Which of the crystals of space group I-42m has the wanted bulk modulus

Using UPET with PET-MAD-S 1.6+D3(BJ), the bulk modulus is calculated for one of 13 crystals of space group I-42m after another, until one comes within 2 GPa of 53 GPa. From earlier calculations, the candidates have the following values of volume per atom.

| candidate | volume per atom (Å³) |
|---|---|
| GaCd2CuS4 | 21.459 |
| Zn2GaCuS4 | 18.796 |
| Al2GaBN4 | 9.242 |
| GaCd2AgS4 | 23.022 |
| Be2GaCuS4 | 16.184 |
| Li2GaInS4 | 20.740 |
| CdCu2SiSe4 | 22.008 |
| Li2AgPSe4 | 22.532 |
| AlCd2AgS4 | 22.850 |
| CdAg2SnTe4 | 33.382 |
| AlCd2AgTe4 | 32.255 |
| CdAg2SiTe4 | 31.008 |
| AlCd2AgSe4 | 26.167 |

As a guide, earlier results show that crystals of space group I-42m with a larger volume per atom mostly have a lower bulk modulus.

First up is CdAg2SiTe4, with a result of 47 GPa. Since the result is below the target, a crystal with a smaller volume per atom comes next. AlCd2AgSe4, at 26.167 Å³, gives 54 GPa. So this is the crystal in question, and the search stops after two runs.